This part searches for a value of the strain along [010] under uniaxial stress that brings the band gap of Li2HgGeO4 (C222_1) to 1.516 eV. Results within 0.005 eV count as a match. The method is PBE, and the program is CP2K 2026.2. The calculations can only be done at -1.5, 0, +1.5 and +3 %.

A first run is made at 0 %. It gives 1.502 eV. The result is below the target. With only one run, the direction is not yet known. A second run at +1.5 % gives 1.467 eV.

The result got worse after the last step. So I went the other way, to −1.5 %. There the result is 1.528 eV. No setting meets the target of 1.516 eV. It falls between the results for −1.5 % and 0 %, which are neighbours. Both results miss the tolerance. The best choice is −1.5 %, which gives 1.528 eV. Linear interpolation puts the target at about −0.8 %.

The following table gives each run in the order of calculation.

\begin{tabular}{lr}
\hline
strain (\%) & band gap (eV) \\
\hline
0 & 1.502 \\
1.5 & 1.467 \\
-1.5 & 1.528 \\
\hline
\end{tabular}